**Finding the biaxial strain in the (001) plane at which Si2GeSnO8 (Cmm2) reaches a set mean nearest-neighbour distance**

For Si2GeSnO8 (Cmm2) I look for the biaxial strain in the (001) plane that brings the mean nearest-neighbour distance to 1.827 Å, give or take 0.002 Å, using rigid-ion Morse in LAMMPS 22 Jul 2025. My calculations are restricted to -3, -2, -1 and 0 %, so the answer has to come from those runs.

At 0 % the first run gives 1.853 Å. Stretching a crystal usually moves its atoms apart. With the current value too high, that points me to -2 %, and the run there gives 1.826 Å. The result matches the target of 1.827 Å closely enough, so I end the search. From interpolation between the runs, 1.827 Å itself would fall at about -1.93 %.